**Which of the crystals of space group Pmn2_1 that contain selenium has the wanted band gap**

Which of these 10 crystals of space group Pmn2_1 that contain selenium reaches a band gap of 1.407 eV within 0.100 eV? Running them in turn with r2SCAN in VASP. Relaxation was done separately, with PBEsol. Table of candidates with their known mean atomic mass:

```
candidate  mean atomic mass (u)
AlAuSeS                      84
Sb2SeSI2                    101
CdSeO4                       43
CdPbSe2                     119
MgCdSe2                      74
TaSeO                        92
LiBiTeSe                    106
GaAgSe2                      84
MgZnSe2                      62
AlInSe2                      75
```

Earlier results on crystals of space group Pmn2_1 that contain selenium: as the mean atomic mass rises, the band gap mostly falls. A higher mean atomic mass usually means a smaller band gap. This guides which candidate to try.

1. Began with GaAgSe2, which gives 0.000 eV.
2. Under target, so lower mean atomic mass next. Candidate MgZnSe2, mean atomic mass 62 u. Result: 2.547 eV.
3. From the last two results, a straight line points to a mean atomic mass of about 72 u. Ran MgCdSe2 (74 u): 1.979 eV.
4. Too high. Next comes AlInSe2, whose mean atomic mass is higher at 75 u. Its result is 1.380 eV.

AlInSe2: 1.380 eV. On target. Finished.